**A search of crystals of 5 elements for a specified band gap**

We sought, among 11 crystals of 5 elements, a crystal with a band gap of 1.120 eV to within 0.100 eV. Candidates were calculated one after another with r2SCAN using VASP. Values of the volume per atom from earlier calculations are collected for all candidates in the following table.

```
candidate             volume per atom (Å³)
AlGaInBiSb4 (I-4)                    34.15
TaVMo8Si3Ge3 (C2)                    14.63
AlGaIn4Sb2As4 (P3m1)                 28.69
NaLiTaNbO6 (R3)                      11.32
Y4HfTi2SnO14 (C2/m)                  12.30
Y2Sc2AlInN6 (P2/m)                   12.33
AlGa2In3As2P4 (Cm)                   23.72
Al2Ga2Sb2AsP (Pm)                    25.27
ZnAl2In2CdO8 (Imm2)                  11.65
Rb2KAsClF5 (I4mm)                    25.67
Al3InCu2Au2Te8 (C2)                  29.41
```

Among crystals of 5 elements, a larger volume per atom has mostly been found together with a smaller band gap in earlier results, and the selection of candidates was guided accordingly.

The calculation for AlGaIn4Sb2As4, taken first, gives 0.157 eV.

The value lies below the target. The next candidate, AlGa2In3As2P4, has a smaller volume per atom of 23.72 Å³ and gives 1.150 eV.

The search concludes with AlGa2In3As2P4, whose value of 1.150 eV meets the target after two runs.